## Locating the biaxial strain in the (0001) plane at which ZnSiN2 (P3m1) reaches a target band gap

Target: a band gap of 1.800 eV for ZnSiN2 (P3m1), within 0.010 eV. Variable: biaxial strain in the (0001) plane. Method: G0W0@PBE in VASP 6.6.1. Before these calculations, all structures had been relaxed with PBEsol. The available settings are limited to -0.75, 0, +0.75 and +1.5 %.

First run, at 0 %: 1.973 eV.

Too high. With one run the direction is unknown, so a second run is made at -0.75 %: 2.043 eV.

A straight line through the last two runs reaches the target at about +1.85 %. The nearest available setting, +1.5 %, gives 1.793 eV.

This meets the target of 1.800 eV within tolerance, so no further runs are needed.